Screening crystals that contain carbon for a target density

We have 14 crystals that contain carbon and want the one with a density of 4.080 g/cm³, allowing 0.300 g/cm³. The density is calculated with PET-MAD-S 1.6 in UPET for one candidate at a time. The following table gives the known mean atomic mass for each candidate.

| candidate | structure | mean atomic mass (u) |
|---|---|---|
| Ca2Y2Bi2C | P-6m2 | 98 |
| CO2 | Fd-3m | 15 |
| Cu6SeC | P-6m2 | 59 |
| Sc4CN3 | Pm-3m | 29 |
| HfTaNb2MoC5 | Imm2 | 70 |
| TiInCN | R3m | 47 |
| Si5Ge3PbC3 | Cm | 50 |
| Si5C7 | Pm | 19 |
| Zr2Hf2CN2 | I-4m2 | 83 |
| Al3B5C | Amm2 | 16 |
| Ge2SnPb5C2 | R3m | 132 |
| Nb2Al2CN3 | Cmmm | 37 |
| TaNb3C4 | C2/m | 63 |
| Sr6CSN2 | P4/mmm | 60 |

To choose the next candidate, we use a trend seen in earlier results for crystals that contain carbon: those with a higher mean atomic mass mostly have a higher density.

Starting with Nb2Al2CN3, we get a density of 6.140 g/cm³.

That is too high, so the next candidate should have a lower mean atomic mass: CO2, with 15 u. It gives 2.326 g/cm³.

Drawing a straight line through the last two points, we expect the target at a mean atomic mass of about 25 u. We pick Sc4CN3, whose mean atomic mass of 29 u is nearest, and get 4.192 g/cm³.

We are within the tolerance now, so the search stops here with this crystal after three runs.